A formation energy of -2.2022 eV/atom, with a tolerance of 0.0600 eV/atom, is to be found among 8 crystals of space group P2_1/c. Each candidate is calculated separately with PBE in VASP 6.6.1. From earlier calculations, mean nearest-neighbour distance is available for every candidate and is given in the table below.

| candidate | mean nearest-neighbour distance (Å) |
|---|---|
| ZnCuS4 | 2.20 |
| CuAgS2 | 2.32 |
| CuP2 | 2.23 |
| SiPSe3 | 2.29 |
| ZnSb4 | 2.77 |
| Na2CuGe2O6 | 1.87 |
| WO3 | 1.81 |
| HgSb4 | 2.84 |

Among crystals of space group P2_1/c, mean nearest-neighbour distance and formation energy mostly rise together according to earlier results. This trend was used to pick the next candidate. Starting with HgSb4, a value of 0.0629 eV/atom is found. Too high a value is obtained, so the search moves to a smaller mean nearest-neighbour distance. Na2CuGe2O6, at 1.87 Å, gives -1.5278 eV/atom. To bring the result down, WO3 was tried, having a smaller mean nearest-neighbour distance of 1.81 Å. It gives -2.1679 eV/atom. This is therefore the crystal that was being looked for, with the target of -2.2022 eV/atom met within tolerance.